Among 8 crystals that contain indium, the aim was to find one with a mean nearest-neighbour distance of 2.435 Å, within 0.020 Å. Each candidate was calculated separately with PBEsol in VASP 6.6.1. For all candidates, the mean atomic mass was already available, as shown in the table.

| candidate | structure | mean atomic mass (u) |
|---|---|---|
| CaIn2P2 | P6_3/mmc | 66 |
| Al3In3Sb5P | Pm | 89 |
| Al3Ga2InAs5P | Cm | 62 |
| Al2InBP4 | P3m1 | 38 |
| In2Au3Sb5 | R3m | 143 |
| In3AgP2Te2 | P-4m2 | 96 |
| AlGaInAs2P | Pm | 65 |
| V4InC3 | P6_3/mmc | 44 |

For crystals that contain indium, earlier results had shown that a higher mean atomic mass mostly went with a larger mean nearest-neighbour distance. The next candidate was chosen with this in mind.

The search began with In2Au3Sb5. Its mean nearest-neighbour distance came out as 2.682 Å.

This was too high, so a crystal with a lower mean atomic mass was chosen next: In3AgP2Te2, whose mean atomic mass was 96 u. It gave 2.628 Å.

To bring the value down, a candidate with a lower mean atomic mass was needed. The choice was AlGaInAs2P, at 65 u, and its result was 2.432 Å.

This was the crystal that was being looked for, so the search ended.